Using TASK in GPAW 26.7.0, candidates from 9 crystals that contain gallium are calculated one after another until one has a minimum direct gap of 2.92 eV, within 0.10 eV. Before these calculations, each structure was relaxed with PBE. Already available for all candidates is the mean atomic mass:

```
candidate     structure  mean atomic mass (u)
GaSb        zinc blende                 95.74
AlGa2In2N5       C222_1                 46.61
GaAlN2              R3m                 31.18
GaAlSb2             R3m                 85.06
GaN         zinc blende                 41.87
ScGaO3         P6_3/mmc                 32.54
GaAs        zinc blende                 72.32
GaAl3N4            P3m1                 25.84
GaP         zinc blende                 50.35
```

The choice is guided by earlier results for crystals that contain gallium: where the mean atomic mass is higher, the minimum direct gap is mostly smaller.

First: GaAl3N4, with a minimum direct gap of 4.61 eV.

The result exceeds the target, so the search moves to a higher mean atomic mass: GaP (50.35 u) yields 2.95 eV.

This crystal is the one looked for, found after two runs.